## Co3Rh (P-6m2): finding the share of Co replaced by Ru that gives the wanted maximum atomic spin moment

This search looks for the share of Co replaced by Ru giving Co3Rh (P-6m2) a maximum atomic spin moment of 1.618 μB, with a tolerance of 0.070 μB. Each run is a PBE calculation in FLEUR MaX-R8.1. The geometries used here come from an earlier relaxation with PBEsol. Runs can only be done at 0, 22.2, 55.6 and 77.8 %. Nothing in between is available.

At 22.2 % the calculation returns 1.427 μB. The result falls short of the target, but one run alone says nothing about the direction, so 0 % is tried next and gives 1.787 μB. Closing this one unmatched. 0 % is the closest result (1.787 μB), but like its neighbour it sits outside the tolerance. Since 1.618 μB lies between the results for 0 % and 22.2 %, a straight-line estimate puts it at about 10 %.